This section locates the biaxial strain in the (001) plane at which the calculated density of CePd2Si2 (I4/mmm) equals 7.69 g/cm³, within 0.01 g/cm³. All runs use PET-OMat-S in UPET. Runs can be carried out only at -2.4, -1.6, -0.8 and 0 %, with no intermediate settings.

A first calculation at -1.6 % returns 7.81 g/cm³. -0.8 % is chosen next because the value is too high and stretching a crystal usually lowers its density. This run gives 7.75 g/cm³. A linear estimate from the last two points places the target near 0.00 %. We run the closest setting, 0 %, and obtain 7.69 g/cm³. This value falls inside the tolerance, which concludes the search.

All runs described above are listed below in the order performed.

| strain (%) | density (g/cm³) |
|---|---|
| -1.6 | 7.81 |
| -0.8 | 7.75 |
| 0 | 7.69 |